# Crystals of three elements: a search by maximum zone-centre phonon frequency without LO shift

Which of 14 crystals of three elements has a maximum zone-centre phonon frequency without LO shift of 856.0 cm⁻¹, within 30.0 cm⁻¹? I calculate the maximum zone-centre phonon frequency without LO shift with GAM in VASP, one candidate at a time. The table below lists the volume per atom of each candidate, taken from earlier calculations.

<table>
<tr><th>candidate</th><th>structure</th><th>volume per atom (Å³)</th></tr>
<tr><td>SrCa2Te3</td><td>P-3m1</td><td>36.16</td></tr>
<tr><td>Al2NiAg</td><td>Heusler</td><td>14.33</td></tr>
<tr><td>AlCuS2</td><td>P6_3/mmc</td><td>19.04</td></tr>
<tr><td>SrIrAs</td><td>P6_3/mmc</td><td>24.20</td></tr>
<tr><td>CuPN2</td><td>I-42d</td><td>10.04</td></tr>
<tr><td>AlCuPt2</td><td>I4/mmm</td><td>14.22</td></tr>
<tr><td>SrCa2Se3</td><td>P-3m1</td><td>29.15</td></tr>
<tr><td>Al2CoNi</td><td>Heusler</td><td>11.87</td></tr>
<tr><td>AlAgO2</td><td>P6_3/mmc</td><td>11.71</td></tr>
<tr><td>SrRu2O6</td><td>P-31m</td><td>14.15</td></tr>
<tr><td>Mg6Se5S</td><td>C2/m</td><td>20.91</td></tr>
<tr><td>NbAl3Ni2</td><td>P4/mmm</td><td>13.50</td></tr>
<tr><td>AlCuRu2</td><td>Heusler</td><td>13.36</td></tr>
<tr><td>SrRhAs</td><td>P6_3/mmc</td><td>24.24</td></tr>
</table>

For crystals of three elements, a larger volume per atom has mostly gone with a lower maximum zone-centre phonon frequency without LO shift in earlier results, and this guides my choice.

Starting with SrRhAs, I find 195.5 cm⁻¹. The result is below the target. I therefore choose AlAgO2, with a smaller volume per atom of 11.71 Å³, and get 732.7 cm⁻¹. This is too low, so I take a crystal with a smaller volume per atom next: CuPN2, whose volume per atom is 10.04 Å³. It gives 1038.7 cm⁻¹. After three runs, I have not found the crystal I am looking for. The results so far and the rule that guided the search put its volume per atom between 10.04 Å³ and 11.71 Å³, but none of the candidates I have not yet tried falls in that range. The closest result was for AlAgO2, at 732.7 cm⁻¹.